The question is which of 11 crystals that contain yttrium has a longitudinal speed of sound of 4.781 km/s, to within 0.100 km/s. The longitudinal speed of sound is calculated for one candidate at a time with MACE 0.3.16 at the MACE-MPA-0 level.

For each candidate the mean nearest-neighbour distance has been computed before, and the results are set out here.

\begin{tabular}{lrr}
\hline
candidate & structure & mean nearest-neighbour distance (Å) \\
\hline
Y2O3 & C2/m & 2.25 \\
YSc2AlN4 & P2/m & 2.23 \\
Y2TaNbO8 & P2 & 1.99 \\
Y3Al3Ni2Pd & P-6 & 2.72 \\
YZnNi4 & Cmmm & 2.51 \\
Y2ScN3 & P-3m1 & 2.38 \\
Y2ZrSiO7 & Cm & 1.87 \\
K2Y2S3O & Pm & 2.66 \\
YAu & CsCl type & 3.13 \\
K2Y2SO3 & Pm & 2.48 \\
YAl4N5 & C2/m & 2.02 \\
\hline
\end{tabular}

Among crystals that contain yttrium, a larger mean nearest-neighbour distance has generally gone together with a lower longitudinal speed of sound in earlier results. The search makes use of this.

We begin with Y2TaNbO8, which gives 5.907 km/s.

The next candidate, Y2O3, has a larger mean nearest-neighbour distance, namely 2.25 Å, since the last result was too high. Its value is 6.528 km/s.

With Y2O3, the value has moved in the wrong direction, so factors other than the mean nearest-neighbour distance must play a part. The search goes on. Being too high, the result points towards a larger mean nearest-neighbour distance. The choice falls on K2Y2S3O (2.66 Å), which gives 4.921 km/s.

A straight line through the last two results puts the target at a mean nearest-neighbour distance of about 2.70 Å. Of the remaining candidates, Y3Al3Ni2Pd comes nearest (2.72 Å), and it gives 4.818 km/s.

This is the crystal that was looked for, and no further candidates need be examined.